### Setting shear strain between [001] and [100] so that ZrVSi (P4/nmm) has the wanted mean nearest-neighbour distance

At which shear strain between [001] and [100] does the mean nearest-neighbour distance of ZrVSi (P4/nmm) reach 2.612 Å, within 0.002 Å? We answer this with PBE calculations in CP2K. We can only run the calculations at 0, +1.5, +3 and +4.5 %.

The first run, at 0 %, gives 2.622 Å. The value from the first run, made at the extreme setting, is too high. With only one direction left, we take +3 % next. The result is 2.600 Å.

Following a straight line through the two latest results, the target should lie near +1.4 %. The run at +1.5 %, the nearest setting, gives 2.611 Å. That is within the tolerance, and the search ends after three runs.